# Determination of the pressure that yields a target volume per atom in HfAl (Cmcm)

The question addressed here is at which pressure the volume per atom of HfAl (Cmcm) reaches 18.302 Å³, within 0.100 Å³. It is answered by PBE calculations in SIESTA. Runs can be performed at 0, 5, 10, 15 and 20 GPa and at no other settings.

The first run, at 0 GPa, gives 19.055 Å³. The current value is too high. It is known that pressure lowers the volume per atom. The search therefore moves to 10 GPa, which yields 17.714 Å³. From a linear estimate based on the last two runs, the target lies at about 5.6 GPa. The next run is therefore made at 5 GPa, the nearest available setting, and gives 18.329 Å³. Since this is within the tolerance, the search terminates here, having required three runs.